The study seeks the biaxial strain in the (0001) plane at which ScZnAlO4 (R3m) has a mean nearest-neighbour distance of 1.9170 Å, within 0.0006 Å. We run rigid-ion Morse in LAMMPS to find it. Runs are available at -3, -2, -1 and 0 % and at no other setting.

The search begins at 0 %, which gives 1.9283 Å. With the value too high, the study turns to the side that the physics favours, because stretching a crystal usually moves its atoms apart. It runs -1 % and obtains 1.9256 Å. The value moves toward the target without reaching it, so the next run goes further, to -3 %, and yields 1.9172 Å. That meets the target of 1.9170 Å within the tolerance, and the search stops after three runs.